Goal: which of 11 crystals of space group I-4 has a longitudinal speed of sound of 6.388 km/s, within 0.200 km/s? Longitudinal speed of sound calculated one candidate at a time, with GFN1-xTB in tblite.

Table of candidates with their known mean atomic mass:

```
candidate  mean atomic mass (u)
TiSi4GeN8                    25
Al4GaAs5                     55
Si4GePbN8                    36
Al4GaAsP4                    38
In5AsP4                      77
Ga4InAs4P                    72
Al4SbAsP2                    46
ZrSi5N8                      25
Al4As2PN                     38
Al4GaAs4P                    51
Si5PbN8                      33
```

For crystals of space group I-4, a higher mean atomic mass mostly goes with a lower longitudinal speed of sound. That is from earlier results. We use it to pick the next candidate.

1. Al4SbAsP2 first. Result: 5.734 km/s.
2. Too low a result points to a lower mean atomic mass, and Al4GaAsP4, at 38 u, is calculated next, yielding 6.388 km/s.

The crystal we looked for is found. The search ends.